This section asks what pressure brings the lattice parameter c of Ca2PI (R-3m) to 21.80 Å. A tolerance of 0.07 Å applies, and the calculations use optB88-vdW in CP2K. Runs can be carried out at 0, 2, 4 and 8 GPa, and at no other setting.

The initial run is made at 0 GPa and gives 22.21 Å. Because pressure usually shortens the lattice parameters, the search can respond to a value that is too high in a definite way. It continues with 2 GPa. That run gives 21.76 Å.

The target of 21.80 Å is thus met within the tolerance. The search ends after two runs. The exact target of 21.80 Å would correspond to about 1.82 GPa, by interpolation between the runs.